The aim here is to find the biaxial strain in the (001) plane at which the volume per atom of NiRu3 (Pmm2) reaches 13.132 Å³, to within 0.020 Å³. This was done with calculations using r2SCAN in VASP. For this part of the report, the only settings that could be modelled were -1.5, -0.75, 0, +0.75 and +1.5 %.

The first run, at 0 %, gives 12.889 Å³.
It is known that stretching a crystal usually gives it more volume. As the result up to this point was too low, this pointed towards +1.5 %, which gave 13.130 Å³.
As this falls within the tolerance, no further runs were needed.